We search among 12 crystals of space group C2/m that contain tungsten for one with a density of 18.966 g/cm³ within 0.400 g/cm³, computing one candidate at a time with PET-MAD-S 1.6 in UPET 0.3.1. Each candidate comes with a known mean atomic mass, as listed here:

| candidate | mean atomic mass (u) |
|---|---|
| TaW3Si8 | 79.8 |
| TaW6 | 183.4 |
| NbW2Mo3 | 124.7 |
| Ir3WO8 | 74.0 |
| TiTa4WC6 | 85.6 |
| WPb2O5 | 84.8 |
| TiW4 | 156.6 |
| W2Mo3 | 131.1 |
| AlWS4 | 56.5 |
| TaNbW2 | 160.4 |
| AlWSe4 | 87.8 |
| HfW2SnS8 | 76.8 |

The choice follows a trend seen in earlier results for crystals of space group C2/m that contain tungsten. Those with a higher mean atomic mass mostly also have a higher density.

1. The first candidate is WPb2O5, and its density comes out as 7.999 g/cm³.
2. To raise the result, we pick TaW6, whose mean atomic mass is higher at 183.4 u. The calculation gives 18.812 g/cm³.

This crystal is the one the search looks for, and the search ends after two runs.